The density of Nb (bcc) is calculated at several values of pressure with vdW-DF-cx in SIESTA, until it reaches 8.92 g/cm³ to within 0.02 g/cm³. Results can only be obtained for 0, 2, 4, 6 and 8 GPa.

The initial calculation, at 0 GPa, returns 8.73 g/cm³.
At this stage the result is too low. It is known that pressure raises the density, so the search moved to 2 GPa, which gave 8.82 g/cm³.
A straight line through the last two runs reaches the target at about 4.2 GPa. The nearest available setting is 4 GPa, which gives 8.91 g/cm³.
The result is within the tolerance, and no further runs are needed.